The task is to find, among 11 crystals that contain nitrogen, a crystal with a minimum direct gap of 0.8 eV, give or take 0.2 eV. We compute the candidates one by one with HSEsol in VASP. All crystal structures had been relaxed with r2SCAN before these calculations. We already have the mean atomic mass for each crystal, listed below.

| candidate | structure | mean atomic mass (u) |
|---|---|---|
| In5BN6 | P3m1 | 55.7 |
| Sc5GaN6 | C2/m | 31.5 |
| YScGa2N4 | P4mm | 41.2 |
| YSc3AlN5 | Cm | 32.1 |
| Al5InN6 | P2/m | 27.8 |
| NaCNO | R3m | 16.3 |
| Ba3BiN | Pm-3m | 127.0 |
| Sc3AlInN5 | R3m | 34.7 |
| Y3Sc2In3N8 | Cm | 50.8 |
| Sc3InN4 | P4/mmm | 38.2 |
| ScAl3N4 | Pm-3m | 22.7 |

For crystals that contain nitrogen, those with a higher mean atomic mass mostly have a smaller minimum direct gap. We use this to choose the next candidate. We start with ScAl3N4, which gives 3.3 eV. The value is above the target. We move to a higher mean atomic mass and try Y3Sc2In3N8 (50.8 u), which gives 2.2 eV. Above target. In5BN6 has a higher mean atomic mass, 55.7 u, and gives 0.7 eV. So In5BN6 is the answer, with 0.7 eV. It took three runs.